This search asks which biaxial strain in the (0001) plane gives NiPd (R-3m) a volume per atom of 13.402 Å³, within 0.020 Å³. The calculations are done with CHGNet 0.3.0 in the chgnet package. Runs can be done at -1.5, -0.75, 0, +0.75 and +1.5 %, but not at any setting in between or beyond.

Our starting point is +1.5 %, which gives 13.628 Å³.

So far the value is too high. Since stretching a crystal usually gives it more volume, the next setting to try is +0.75 %, which gives 13.504 Å³.

Drawing a straight line through the last two points puts the target near +0.13 %, so we run at 0 %, the closest setting available, and get 13.397 Å³.

This result is close enough, so no further runs are needed.

The table below lists every run described above, in the order in which they were made.

| strain (%) | volume per atom (Å³) |
|---|---|
| 1.5 | 13.628 |
| 0.75 | 13.504 |
| 0 | 13.397 |